A crystal with a volume per atom of 11.72 Å³ (tolerance 0.80 Å³) is sought among 11 crystals that contain silicon. Each candidate is calculated in turn, using PBE in VASP 6.6.1. For every candidate the mean atomic mass is known beforehand. It is given below.

```json
[
  {"candidate": "LiSi3N2 (P6/mmm)", "mean atomic mass (u)": 20},
  {"candidate": "SiPb (wurtzite)", "mean atomic mass (u)": 118},
  {"candidate": "Y2Si2F (P-3m1)", "mean atomic mass (u)": 51},
  {"candidate": "HfSi5 (F-43m)", "mean atomic mass (u)": 53},
  {"candidate": "Si4C (P-3m1)", "mean atomic mass (u)": 25},
  {"candidate": "Si3Sn4 (P-43m)", "mean atomic mass (u)": 80},
  {"candidate": "SiC2 (rutile)", "mean atomic mass (u)": 17},
  {"candidate": "Al3Si2F (P3m1)", "mean atomic mass (u)": 26},
  {"candidate": "Sc4SiS2 (Cmmm)", "mean atomic mass (u)": 39},
  {"candidate": "W2Si3 (Cmmm)", "mean atomic mass (u)": 90},
  {"candidate": "Ca5SiP2 (P4/mmm)", "mean atomic mass (u)": 36}
]
```

Previous results show that, for crystals that contain silicon, the mean atomic masses and volumes per atom mostly rise together: a higher mean atomic mass goes with a larger volume per atom. The choice was made accordingly.

1. For W2Si3, taken first, the volume per atom is found to be 19.55 Å³.
2. This is too high, so a crystal with a lower mean atomic mass is taken next: HfSi5, with 53 u. It gives 14.82 Å³.
3. Linear estimate: mean atomic mass about 29 u. The closest remaining candidate is Al3Si2F, at 26 u. Result: 15.70 Å³.
4. Al3Si2F does not follow the rule of thumb: its result moved away from the target. Factors besides the mean atomic mass matter. Search continued. To bring the value down, SiC2 is calculated (mean atomic mass 17 u, lower): 10.15 Å³.
5. The target corresponds, by a straight line through the two latest results, to a mean atomic mass of about 20 u. LiSi3N2 is closest at 20 u. It gives 11.59 Å³.

Result accepted: LiSi3N2, with 11.59 Å³ against a target of 11.72 Å³, after five runs in all.